Which of 8 crystals of space group R32 that contain oxygen has an effective electron mass of 0.31 mₑ, within 0.01 mₑ? The effective electron mass is calculated for one candidate at a time with PBE in ABINIT. For each candidate, the minimum direct gap is already known from previous calculations. The table below shows these values.

| candidate | minimum direct gap (eV) |
|---|---|
| LuGaO3 | 2.877 |
| GaInO3 | 1.623 |
| ScGaO3 | 3.712 |
| AlInO3 | 2.610 |
| ScInO3 | 3.008 |
| KBe2BO3F2 | 6.064 |
| Ga3InB4O12 | 2.602 |
| LuInO3 | 2.319 |

Earlier results for crystals of space group R32 that contain oxygen show that those with a larger minimum direct gap mostly have a larger effective electron mass. This trend guides the choice of the next candidate.

We begin with GaInO3, which gives 0.17 mₑ. The result falls short of the target. We therefore turn to ScInO3, whose minimum direct gap of 3.008 eV is larger. Its value is 0.35 mₑ. By a linear estimate from the last two results, the target corresponds to a minimum direct gap near 2.700 eV. The closest remaining candidate is AlInO3 (2.610 eV), which yields 0.26 mₑ. Through the two latest results we draw a straight line, which meets the target near a minimum direct gap of 2.831 eV. We take LuGaO3, with 2.877 eV, and obtain 0.31 mₑ. The tolerance is satisfied. The search ends with this crystal.